The aim is to find, among 12 crystals of space group R32 that contain oxygen, one whose minimum direct gap equals 0.6 eV within 0.1 eV. Candidates are calculated one at a time with LDA, using SIESTA 5.4.2.

Earlier calculations provide the formation energy of each candidate, listed as follows.

| candidate | formation energy (eV/atom) |
|---|---|
| ScInO3 | −2.95 |
| AlGaO3 | −2.93 |
| GaInO3 | −2.03 |
| BaSc2B2O7 | −3.37 |
| YInO3 | −3.00 |
| ZnSnO3 | −1.94 |
| CdSnO3 | −1.79 |
| YTlO3 | −2.53 |
| Sc2PbB2O7 | −2.97 |
| YAlO3 | −3.66 |
| AlInO3 | −2.62 |
| SrSc2B2O7 | −3.38 |

Earlier results for crystals of space group R32 that contain oxygen link a higher formation energy to a smaller minimum direct gap in most cases, and the candidates are chosen accordingly.

We start with AlGaO3, which gives 4.3 eV. To lower the result, we select CdSnO3, with a higher formation energy of −1.79 eV/atom. Its value is 0.5 eV. It is the crystal that was looked for, and the search ends here.